Matching a maximum zone-centre phonon frequency without LO shift specification within crystals of three elements

Target: a maximum zone-centre phonon frequency without LO shift of 638 cm⁻¹, within 20 cm⁻¹, among 16 crystals of three elements. Each candidate is calculated in turn with PBEsol in the unnamed plane-wave code.

Known values of the volume per atom, from earlier calculations, are as follows.

| candidate | volume per atom (Å³) |
|---|---|
| SrTiO3 (Amm2) | 11.8 |
| TaNbN (P3m1) | 13.3 |
| Ti3Ni2Mo (P4/mmm) | 13.9 |
| TaSbS2 (P-6m2) | 20.3 |
| ZrZnO3 (R-3) | 11.5 |
| AgAuSn2 (P-3m1) | 22.6 |
| Al2Ru3Mo3 (R32) | 14.3 |
| Fe4Co3Rh (P4/mmm) | 11.5 |
| NbRu2N3 (I4/mmm) | 9.9 |
| TaZn2N3 (Cmc2_1) | 12.4 |
| CoPtSi (half-Heusler) | 13.5 |
| GeSn2P4 (P2_1/m) | 26.7 |
| WSnO5 (Cm) | 12.7 |
| TiAl2Ru3 (P-3m1) | 13.5 |
| BiSbO4 (P-4m2) | 12.7 |
| InAgO (P-42m) | 19.7 |

For crystals of three elements, earlier results link a larger volume per atom to a lower maximum zone-centre phonon frequency without LO shift in most cases. The choice of candidates follows that trend.

First up is InAgO, at 547 cm⁻¹.

The value is below target. A smaller volume per atom should help, so Al2Ru3Mo3 (volume per atom 14.3 Å³) was run next and gives 342 cm⁻¹.

Against expectation, Al2Ru3Mo3 lands further from the target. Volume per atom alone does not decide the outcome, and the search goes on. With the result too low, the search moves to NbRu2N3, whose volume per atom is 9.9 Å³, a smaller value. It yields 625 cm⁻¹.

Since this crystal fits, the search stops after three runs.